At what share of Te replaced by S is the Debye temperature of Hg4Te3Se (Pmm2) equal to 169.60 K, within 2.00 K? We answer with Stillinger-Weber runs in LAMMPS. We may compute the crystal at 0, 33.3, 66.7 and 100 % and at no other setting.

A first run at 0 % yields 143.23 K. An end setting was used first and its value is too low. Only one side is left to search, and 33.3 % comes next, with 155.77 K. By a straight line through the last two runs, the target lies at about 70 %. Running 66.7 %, the closest available, yields 169.97 K. This is within the tolerance, and the search stops here, after three runs.